## Choosing the pressure that gives V2MoS6 (P4_2/mnm) a target mean nearest-neighbour distance

For V2MoS6 (P4_2/mnm), we look for the pressure at which the mean nearest-neighbour distance comes to 2.2545 Å, allowing a deviation of 0.0030 Å. Each run uses r2SCAN in VASP. Calculations are available only at the following settings: 0, 5, 10 and 15 GPa.

A first calculation at 0 GPa returns 2.2721 Å.

The value so far is too high. Because pressure usually brings the atoms closer together, the next setting should lie on the side this indicates, so we try 10 GPa. It gives 2.2369 Å.

Drawing a straight line through the last two points gives an estimate of about 5.0 GPa. We run the nearest setting, 5 GPa, and get 2.2534 Å.

Here the result meets the target within the tolerance, and the search is complete after three runs.

All of the runs discussed in the steps above are summarised in the table that follows, in the order they were made.

| pressure (GPa) | mean nearest-neighbour distance (Å) |
|---|---|
| 0 | 2.2721 |
| 10 | 2.2369 |
| 5 | 2.2534 |